**Searching oxygen interstitials for a chosen defect formation energy**

Here are 12 oxygen interstitials. We want one whose defect formation energy comes to 2.117 eV, within 0.200 eV. Candidates are calculated one after another with PBEsol in Quantum ESPRESSO.

For each candidate, the maximum shift of a host atom comes from earlier calculations. They are listed below.

```
candidate  crystal structure                            defect  max. shift of a host atom (Å)
SiGeO4                C222_1  O interstitial, cell of 25 atoms                          0.880
PtRu                  P4/mmm  O interstitial, cell of 33 atoms                          0.208
Zr3CN                    R-3  O interstitial, cell of 31 atoms                          0.078
Ba2HfTiO6               Amm2  O interstitial, cell of 31 atoms                          0.744
ZrZn               CsCl type  O interstitial, cell of 33 atoms                          0.412
ZrTa4C5                 I4/m  O interstitial, cell of 31 atoms                          0.540
Al                       fcc  O interstitial, cell of 28 atoms                          0.135
InGaZnO4                Imma  O interstitial, cell of 29 atoms                          0.807
K2PtC2                 P-3m1  O interstitial, cell of 31 atoms                          0.690
AlGaO3                    R3  O interstitial, cell of 41 atoms                          1.133
V2MnO6                  C2/m  O interstitial, cell of 28 atoms                          0.517
Ba2TiNbO6             P4/mmm  O interstitial, cell of 31 atoms                          1.025
```

For oxygen interstitials, the maximum shift of a host atom and the defect formation energy tend to rise together. Earlier results show that a larger maximum shift of a host atom mostly means a higher defect formation energy. The search follows that hint.

The first calculation is for the O interstitial in ZrZn. It yields −3.710 eV.

This is below the target. A candidate with a larger maximum shift of a host atom should help, and the O interstitial in AlGaO3 has one, at 1.133 Å. Its result is 2.215 eV.

The result falls within the tolerance. This is the crystal the search set out to find.